The aim is to find the thickness of a film with (0001) faces at which the density of states near the Fermi level of Pd (hcp) reaches 1.982 states/eV per atom, to within 0.006 states/eV per atom. Calculations with r2SCAN in GPAW are used for this. Structures come from an earlier relaxation with PBEsol. Only the following settings can be calculated: 4.6, 6.8, 9.1 and 11.4 Å.

Starting at 6.8 Å gives 2.032 states/eV per atom. Too high, but a single run cannot show which way to go. A second run at 11.4 Å gives 2.092 states/eV per atom.

The last step went the wrong way, so the next run is at 4.6 Å, on the other side. It gives 1.979 states/eV per atom. That is close enough to 1.982 states/eV per atom, and the search finishes here.